This section searches 13 tellurium-doped crystals for a crystal with a substitution energy of 1.235 eV, allowing a deviation of 0.070 eV. Calculations with PET-MAD-S 1.6 in UPET are carried out for one candidate after another.

The table below lists the change in volume per atom of each candidate, taken from earlier calculations.

| candidate | crystal structure | defect | change in volume (%) |
|---|---|---|---|
| La2SeS | P4/mmm | Te-doped, cell of 32 atoms | 2.1 |
| Ga6Sb3As2P | Cm | Te-doped, cell of 24 atoms | 0.9 |
| Al4Ga2P3N3 | P3m1 | Te-doped, cell of 48 atoms | 1.6 |
| Cd3Hg3Se5S | P3m1 | Te-doped, cell of 36 atoms | 1.1 |
| MoP | WC type | Te-doped, −0.8% biaxial strain in the (0001) plane, cell of 36 atoms | 1.2 |
| InAlSb2 | P-4m2 | Te-doped, cell of 32 atoms | 0.4 |
| CaCuSb | P6_3/mmc | Te-doped, cell of 24 atoms | 0.2 |
| BiAsSe | Pnma | Te-doped, cell of 24 atoms | 1.3 |
| RbGaSbH | P3m1 | Te-doped, cell of 36 atoms | 0.6 |
| Cu3AsSe4 | I-42m | Te-doped, cell of 32 atoms | 1.4 |
| In2SbAs | R3m | Te-doped, cell of 28 atoms | 0.6 |
| Y2Pt2BiSb | R3m | Te-doped, cell of 24 atoms | 0.5 |
| MgCdSi2As4 | I-4 | Te-doped, cell of 40 atoms | 1.5 |

Earlier results for tellurium-doped crystals show that those with a larger change in volume per atom mostly have a higher substitution energy. This guides the choice of candidates.

The first calculation is made for Te-doped Y2Pt2BiSb and yields 0.132 eV.

The result lies below the target, so the search turns to Te-doped Cd3Hg3Se5S, whose change in volume per atom of 1.1 % is larger. Its calculated value is 0.480 eV.

The value falls short of the target. The next choice is Te-doped MgCdSi2As4, which has a larger change in volume per atom of 1.5 %, and the calculation gives 0.419 eV.

The value for Te-doped MgCdSi2As4 runs against the expected trend and lies further from the target. Other factors besides the change in volume per atom play a part, and the search continues. Since the result is below the target, a crystal with a larger change in volume per atom is chosen next. This is Te-doped La2SeS, whose change in volume per atom is 2.1 %, and its result is 1.273 eV.

This crystal meets the target of 1.235 eV within the tolerance, and the search ends after four runs.